**Lu2CoRhC2 (Pmmm): choice of biaxial strain in the (100) plane for a target mean nearest-neighbour distance**

At what biaxial strain in the (100) plane does the mean nearest-neighbour distance of Lu2CoRhC2 (Pmmm) reach 2.0617 Å, within 0.0009 Å? Calculations with PET-OMat-S in UPET answer this. Runs are available only at -1.5, -0.75, 0, +0.75 and +1.5 %.

First run: 2.0475 Å at -0.75 %. So far the result is too low. Since stretching a crystal usually moves its atoms apart, the search moves to 0 %. The value there is 2.0520 Å.

A straight line through the last two runs reaches the target at about +1.62 %. The nearest available setting is +1.5 %. It gives 2.0612 Å. This lies close enough to the target of 2.0617 Å. The search stops after three runs.